Target: a density of 5.446 g/cm³ for Hg3SeS2 (Cm), within 0.200 g/cm³. Setting: share of Hg replaced by Zn. Method: PBEsol in the unnamed code. Calculations are available only at 0, 33.3, 50, 83.3 and 100 %.

We start at 33.3 %. This gives 6.985 g/cm³. This is too high. One run does not show which way to go. A second run at 0 % gives 7.787 g/cm³. Drawing a straight line through the last two results points to about 97 %. At the nearest setting, 100 %, the result is 4.644 g/cm³. A linear estimate from the last two runs gives about 74 %. We run at 83.3 %, the closest setting, and obtain 5.324 g/cm³. This is within the tolerance of the target, so the search stops.